### Finding the pressure that sets the change in volume per atom of SrPbAsI (Pmm2)

Here the pressure is varied until the change in volume per atom of SrPbAsI (Pmm2) lies within 0.4 % of −3.5 %. Every run uses PBEsol and the program Quantum ESPRESSO 7.5. Only the settings 0.5, 1, 1.5 and 2 GPa can be computed. Intermediate values are not available.

Starting at 1 GPa, the result is −4.7 %.

The value is below the target. One run alone does not show the direction to move in, so we try 0.5 GPa next and obtain −2.6 %.

The search therefore ends without a setting that satisfies the tolerance. Settings 0.5 GPa and 1 GPa are neighbours and their results bracket −3.5 %, yet both miss it by too much. The best we can offer is 0.5 GPa, with −2.6 %, and a linear estimate puts the target at about 0.71 GPa.